Using PBEsol in the unnamed plane-wave code, I looked for the strain along [100] under uniaxial stress at which the density of Ta8Nb2C5 (C2/m) equals 13.510 g/cm³ to within 0.006 g/cm³. Only the following settings could be computed: 0, +1.5, +3 and +4.5 %.

My first run, at 0 %, gives 13.729 g/cm³.

So far the value was too high. It is well established that stretching a crystal usually lowers its density, so the next setting to try was +3 %, and it gave 13.522 g/cm³.

Right direction, not far enough. The next run, at +4.5 %, gives 13.491 g/cm³.

The search finishes without a match. The target of 13.510 g/cm³ falls between the results for the neighbouring settings +3 % and +4.5 %, yet both miss it by more than the tolerance. I would pick +3 %, at 13.522 g/cm³, as the closest, and a straight line between the two results crosses the target at roughly +3.6 %.